At which biaxial strain in the (11-20) plane does the in-plane stress of LiTaO3 (R3c) reach 6.33 GPa, within 0.70 GPa? I answer this with PBEsol calculations in Quantum ESPRESSO. Runs were possible only at -2.4, -1.2, +1.2 and +2.4 %, so the answer is limited to these settings.

At +1.2 %, the first result is 3.43 GPa. So far the result is too low, and more stretching needs more tensile stress. I therefore tried +2.4 % next and got 6.37 GPa.

This result is within the tolerance, which ends the search after two runs. By interpolation between the runs, the value would be exactly 6.33 GPa at about +2.38 %.